Here we look for a biaxial strain in the (010) plane that brings the volume per atom of Fe3Co4Pd4Pt (Pmm2) to 13.136 Å³. The tolerance is 0.010 Å³. The runs use MACE-MPA-0 in MACE. Pick from -2.25, -1.5, -0.75 and 0 %. Those are the only settings we can run.

We start at 0 %. The result is 13.392 Å³.

The last value was too high. Since stretching a crystal usually gives it more volume, the right move is toward -1.5 %. The result there is 13.221 Å³.

A straight line through the last two points meets the target at roughly -2.25 %. So we try -2.25 % next. The result is 13.131 Å³.

That falls within the tolerance. We are done after three runs.

Below is a list of every run just described, kept in the order they were carried out.

```
strain (%)  volume per atom (Å³)
0                         13.392
-1.5                      13.221
-2.25                     13.131
```